The lattice parameter b of HC4NCl (P-1) as the pressure is varied

At which pressure does the lattice parameter b of HC4NCl (P-1) come to 6.101 Å, within 0.005 Å? We answered this with HSE06+D3 calculations in VASP 6.6.1. Only 0, 2, 4 and 6 GPa are available as settings for the runs.

Starting at 0 GPa, we obtain 6.168 Å.
The current result is too high. Because pressure usually shortens the lattice parameters, the search moved to 2 GPa, which gave 6.123 Å.
The step was in the right direction but too short. A run at 6 GPa gives 6.076 Å.
The linear estimate is 3.9 GPa. The nearest setting we can use is 4 GPa. It gives 6.100 Å.
This is within the tolerance, and the search ends.